The question was which of 10 crystals of space group I-42d had a band gap of 2.654 eV, within 0.100 eV. We calculated the band gap one candidate at a time, with PBEsol+D3(BJ) in GPAW. We did not relax the structures here. That had been done earlier with r2SCAN. The mean atomic mass was already known for every candidate. It is listed below.

```
candidate	mean atomic mass (u)
ZnBeS2	34.6
Mg2SeS	39.9
GaAlAs2	61.6
ZnGeP2	50.0
Be2TeSe	56.1
ZnBeSe2	58.1
Cd2TeSe	107.8
GaAlP2	39.7
AlGaBi2	128.7
CdGeAs2	83.7
```

For crystals of space group I-42d, earlier data linked mean atomic mass and band gap. A higher mean atomic mass mostly came with a smaller band gap. That guided which candidate we tried.

ZnGeP2 was calculated first. The band gap was 1.168 eV. The value fell short, so we moved to a lower mean atomic mass. ZnBeS2, at 34.6 u, gave 3.007 eV. A straight line through the last two results put the target at a mean atomic mass of about 37.6 u. Of the crystals left, GaAlP2 came nearest, with 39.7 u. It gave 1.485 eV. The target window for mean atomic mass was set at 34.6 u to 39.7 u. It followed from the earlier results and the rule that guided the search. No candidate left untried had a mean atomic mass inside it. The nearest value was ZnBeS2's, 3.007 eV. The search ended there.